Which pressure gives RbIO4 (F-43m) a volume per atom of 22.95 Å³, within 0.30 Å³? Calculations with PBE, carried out in Quantum ESPRESSO 7.5, settle this. Calculations are available only at 0, 1.5, 3 and 6 GPa.

A first run at 0 GPa gives 25.83 Å³. The value so far is too high. It is known that pressure lowers the volume per atom. The next run therefore uses 3 GPa, which gives 21.55 Å³. Fitting a straight line through the last two runs suggests about 2.0 GPa. At 1.5 GPa, the nearest available setting, the value is 23.01 Å³. This meets the target of 22.95 Å³ within the tolerance. Three runs were needed in total.